# Searching crystals of space group R-3m for a target formation energy

Here the aim was a formation energy of −2.208 eV/atom, within 0.070 eV/atom, among 13 crystals of space group R-3m. Each candidate was calculated in turn at the r2SCAN level in VASP 6.6.1. Below, the candidates are listed together with their mean nearest-neighbour distance, taken from earlier calculations.

| candidate | mean nearest-neighbour distance (Å) |
|---|---|
| CuBiBr4 | 2.54 |
| NaPb | 3.36 |
| Li4CdP2 | 2.48 |
| InTlS2 | 2.80 |
| LiAuCl2 | 2.63 |
| Ta2Nb3C5 | 2.23 |
| K3NaCuCl6 | 2.66 |
| LaCdPO | 2.45 |
| Sn5Se3S2 | 2.95 |
| K2SrC2O6 | 1.69 |
| NbCu | 2.74 |
| HgPbSe2 | 2.95 |
| RbNbN2 | 2.32 |

Earlier results for crystals of space group R-3m show that those with a larger mean nearest-neighbour distance mostly have a higher formation energy, and this trend guided the choice of candidates.

The first candidate, LaCdPO, gives a formation energy of −2.019 eV/atom.

Being too high, the value calls for a smaller mean nearest-neighbour distance. For RbNbN2, with 2.32 Å, the result is −0.834 eV/atom.

Against the expected trend, RbNbN2 moved the result further from the target. Since the mean nearest-neighbour distance does not account for everything, we continued. With the value above the target, we turned to K2SrC2O6, whose mean nearest-neighbour distance is smaller at 1.69 Å, giving −2.180 eV/atom.

Accordingly, this is the crystal being sought, found after three runs.